Calculations with PBEsol in PySCF 2.15.1 determine at which pressure the minimum direct gap of CdS (P6_3mc) reaches 0.95 eV within 0.01 eV. Structural relaxation was carried out beforehand with PBE. The accessible settings are limited to 0, 1.5, 3 and 4.5 GPa.

We start at 0 GPa, which gives 0.89 eV.

The first run, at the limit of the available settings, gave too low a value. Only the settings on one side are left, and 1.5 GPa is tried next: 0.95 eV. The target of 0.95 eV is thus met within tolerance, after two runs.